This search targets a formation energy of -0.93 eV/atom (within 0.02 eV/atom) for ZnSiN2 (Pna2_1), varying the share of Zn replaced by Mg. All runs use PBEsol in VASP. Runs can be performed at 0, 25, 50, 75 and 100 %, but not at any intermediate setting.

At 50 %, the first result is -1.13 eV/atom. Too low so far. To see which way to move, we add a run at 100 %, giving -1.32 eV/atom. Since the value moved away from the target, we turn to 25 %, which yields -1.03 eV/atom. The last step went the right way but not far enough, so we go on to 0 %, which gives -0.93 eV/atom. The result falls within the tolerance, and no further runs are needed.

The runs are gathered in the table that follows, in the order they were performed.

```
share replaced (%)  formation energy (eV/atom)
50                                       -1.13
100                                      -1.32
25                                       -1.03
0                                        -0.93
```